Question: at which biaxial strain in the (0001) plane does the mean nearest-neighbour distance of ZnS (P6_3mc) reach 2.2901 Å, within 0.0030 Å? We answer this with revPBE+D3(BJ) calculations in Quantum ESPRESSO. Runs are only possible at -4.5, -3, -1.5 and 0 %.

Starting point: 0 %. This gives 2.3140 Å. The search stands at a value that is too high. It is known that stretching a crystal usually moves its atoms apart. Following that, the next setting is -3 %. It gives 2.2845 Å. The results at -3 % and 0 % bracket the target. We try -1.5 %, which lies in between. The result is 2.2986 Å. The search ends without a match. The target, 2.2901 Å, falls between the results for the neighbouring settings -3 % and -1.5 %. Both miss it by more than the tolerance. -3 % comes closest, at 2.2845 Å. Interpolating linearly gives about -2.4 %.